Tuning the effective hole mass of LiC (Immm) by biaxial strain in the (100) plane

For LiC (Immm), the effective hole mass should reach 1.828 mₑ, give or take 0.004 mₑ. The setting varied is the biaxial strain in the (100) plane, and each run uses PBE in VASP. Runs are available only at the following settings: -2.25, -1.5, -0.75 and 0 %.

A first run at 0 % yields 1.855 mₑ. A first run at the edge of the range gave too high a value. There is nothing further out to try, so the search moves inward to -1.5 %, which yields 1.801 mₑ. The last two runs, joined by a straight line, give an estimate of about -0.75 %. The next run therefore goes to -0.75 %, the nearest available setting, giving 1.828 mₑ. The result lies within the tolerance, and the search is finished.

All runs from this section are collected below, in the order in which they were made.

| strain (%) | hole mass (mₑ) |
|---|---|
| 0 | 1.855 |
| -1.5 | 1.801 |
| -0.75 | 1.828 |